Among 13 crystals that contain carbon, a crystal with a minimum direct gap of 0.498 eV (tolerance 0.100 eV) is sought. Candidates are calculated one after the other with PBEsol using CP2K. The calculations were performed on structures previously relaxed at the r2SCAN level.

The mean atomic mass of each candidate is already known and is listed below.

```
candidate	structure	mean atomic mass (u)
NaSrCO3F	P-6m2	27
BaMgC2O6	R-3m	28
RbSrCO3F	P-6m2	36
KSrCO3F	P-6m2	29
Li4ZrCO6	C2	19
CaCdC2O6	R-3	27
SnCO4	P321	32
MgAg2C2O6	R-3	33
SnC3O8	C2	24
NaAuC2N2	R-3	45
Ba2Li2CS	P-6m2	55
CaMgC2O6	R-3	18
SrLi4CS	P-6m2	23
```

Among crystals that contain carbon, those with a higher mean atomic mass have mostly been found to have a smaller minimum direct gap. The choice is guided accordingly.

The search is begun with MgAg2C2O6, for which 1.539 eV is obtained.

Too high a value calls for a higher mean atomic mass, and RbSrCO3F, with 36 u, is calculated next, yielding 4.137 eV.

With RbSrCO3F, the distance to the target increases, so the mean atomic mass cannot be the only relevant quantity. The search is carried on. Since the result is too high, a higher mean atomic mass is required. The candidate Ba2Li2CS (55 u) gives 0.568 eV.

This is the crystal that was sought, and the search ends after three runs.